So, for WMoSeS3 (Cm), we're looking for the biaxial strain in the (100) plane where the mean nearest-neighbour distance comes out at 2.414 Å, within 0.002 Å. Each run is a PET-OMat-S+D3(BJ) calculation in UPET. Before guessing, remember that the setting can only be -3, -1.5, 0, +1.5 and +3 %, because those are the runs we are able to do.

First we try 0 %, which gives 2.423 Å.

With the value too high, and given that stretching a crystal usually moves its atoms apart, the next setting to try is -1.5 %. It gives 2.414 Å. So we are within the tolerance of the target and can stop here.